### Picking a crystal with a set ionisation energy from films with (10-10) faces

Which of 9 films with (10-10) faces has an ionisation energy of 4.266 eV, within 0.060 eV? The ionisation energy is calculated for one candidate at a time, with PBE+D3(BJ) in GPAW 26.7.0. Structural relaxation was done beforehand, with PBE. For each candidate, the band gap is already available from earlier calculations.

```
candidate       crystal structure                     film  band gap (eV)
GaP(10-10)               wurtzite                   13.5 Å            1.4
MgTe(10-10)              wurtzite                    4.0 Å            2.9
ZnS(10-10)                      –   13 Å, S at the surface            2.2
InP(10-10)               wurtzite                   10.9 Å            1.0
Zn4TeS3(10-10)                  –  13 Å, Te at the surface            0.8
Mg2TeS(10-10)                   –    7 Å, S at the surface            1.5
Mg2TeSe(10-10)                  –   7 Å, Se at the surface            1.6
GeC(10-10)               wurtzite         14.1 Å, H-capped            2.5
LiZnSb(10-10)              P6_3mc                   15.5 Å            0.3
```

The choice here is guided by earlier results for films with (10-10) faces: a larger band gap mostly comes with a higher ionisation energy.

For MgTe(10-10), the first candidate, the calculated ionisation energy is 5.818 eV. Too high. A smaller band gap should help, so InP(10-10) (1.0 eV) comes next and yields 5.113 eV. Since the value is too high, we turn to LiZnSb(10-10), with a smaller band gap of 0.3 eV. The result is 4.241 eV. That matches the target of 4.266 eV, so this is the crystal that was sought.